**Ge3Sn3N8 (R3): setting the band gap by biaxial strain in the (0001) plane**

The aim is to find the biaxial strain in the (0001) plane at which the band gap of Ge3Sn3N8 (R3) reaches 0.87 eV, to within 0.01 eV. Calculations with PBEsol in VASP are used for this. Runs can be performed only at -2.4, -1.6, -0.8 and 0 %.

The search starts at -0.8 %, which gives 0.74 eV. The value is too low. With only one run the direction is unknown, so a second run follows at -1.6 %, giving 0.81 eV. Drawing a straight line through the last two results gives about -2.29 %, so the next run is at -2.4 %, the nearest setting. It gives 0.87 eV. This is within the tolerance, so the search ends.

Each run mentioned above appears in the following table, earliest first.

\begin{tabular}{lr}
\hline
strain (\%) & band gap (eV) \\
\hline
-0.8 & 0.74 \\
-1.6 & 0.81 \\
-2.4 & 0.87 \\
\hline
\end{tabular}